## Finding the share of Si replaced by Hf that gives Si2GeSnO8 (Imm2) a set lattice parameter b

Task: find the share of Si replaced by Hf at which the lattice parameter b of Si2GeSnO8 (Imm2) reaches 6.293 Å within 0.020 Å, using r2SCAN calculations in the unnamed plane-wave code. The calculations can be run at 0, 25, 50, 75 and 100 % and at no other setting.

First, at 25 %, the result is 6.384 Å. This is too high. To find the direction, a second run at 75 % gives 6.544 Å. Reversing direction, the run at 0 % gives 6.304 Å. The target of 6.293 Å is met within the tolerance, and the search stops here.